# A crystal of the required ionisation energy among films that contain zinc

Using PBEsol in VASP, we calculated the ionisation energy of one candidate at a time, looking among 9 films that contain zinc for a value of 5.32 eV within 0.08 eV.

The band gap of each candidate was already known from earlier calculations and is listed below.

```
candidate	crystal structure	film	band gap (eV)
ZnCd4Se2S3(100)	Imm2	4.1 Å	2.2
Zn2PI(11-20)	P3m1	8.1 Å	1.9
Zn3Te2O(10-10)	–	11 Å, O at the surface	0.6
NaZnAs(100)	P4/nmm	8.2 Å	0.3
ZnCdHgS3(11-20)	P3m1	4.0 Å	1.9
ZnTe(110)	zinc blende	4.3 Å	2.3
NaZnP(100)	P4/nmm	10.0 Å	0.6
Mg3ZnO4(010)	C2/m	7.5 Å	1.3
ZnSiSbAs(11-20)	–	8 Å, As at the surface	0.3
```

For films that contain zinc, earlier results indicated that a larger band gap mostly went with a higher ionisation energy. We used this to choose among the candidates.

A first run was made for ZnSiSbAs(11-20), giving 4.87 eV.

Since the value was below the target, the search moved to a larger band gap with Zn3Te2O(10-10), at 0.6 eV, which gave 5.06 eV.

The value lay below the target, so the search moved to a larger band gap. For Zn2PI(11-20), with 1.9 eV, the calculation gave 5.40 eV.

The value was close enough to 5.32 eV, and the search stopped with this crystal.